I look for the thickness of a film with (110) faces that gives LiCdAg2 (Heusler) a work function of 3.787 eV, within 0.010 eV. Method: PBE, run in GPAW. Only 4.7, 7, 9.4 and 11.7 Å can be computed, so I stay with those.

First run, at 9.4 Å: 3.974 eV. Too high, direction unknown. I try 7 Å and get 3.961 eV. The last step went the right way, only not far enough. At 4.7 Å the result is 3.792 eV. This is close enough to 3.787 eV. The search ends after three runs.